Task: find the biaxial strain in its plane at which the band gap of ZrHf2TiBr4N4 (single layer) reaches 1.22 eV within 0.01 eV, using LDA calculations in GPAW 26.7.0 with local orbitals. The crystal structures were relaxed beforehand with r2SCAN. Runs can be made at 0, +0.75, +1.5 and +2.25 % only.

The run at 0 % comes out at 1.26 eV. Since the first run, at an end setting, already gave a value that is too high, only one side is left. Next: +1.5 %, giving 1.17 eV. The last two runs, joined by a straight line, point to about +0.67 %. At +0.75 %, the closest available, the result is 1.22 eV. The result is close enough to 1.22 eV, so the search is complete after three runs.